Determination of the share of Ce replaced by Hf at which CeO2 (fluorite) attains a target volume per atom

For CeO2 (fluorite), the share of Ce replaced by Hf giving a volume per atom of 10.53 Å³, with a tolerance of 0.10 Å³, was searched for. The calculations were carried out at the PBEsol level using VASP. Calculations can be performed only at the following settings: 0, 25, 50, 75 and 100 %.

The starting point was 0 %, for which 13.11 Å³ was found. A value above the target was obtained in the first run, which used a setting at one end of the range. The search is therefore continued on the one remaining side, with 50 %. The result is 11.79 Å³.

A straight line through the last two runs reaches the target at about 98 %. The nearest available setting, 100 %, was used next and gave 10.54 Å³. This lies within the tolerance, and the search is ended.

The runs are summarized below in chronological order.

```
share replaced (%)  volume per atom (Å³)
0                                  13.11
50                                 11.79
100                                10.54
```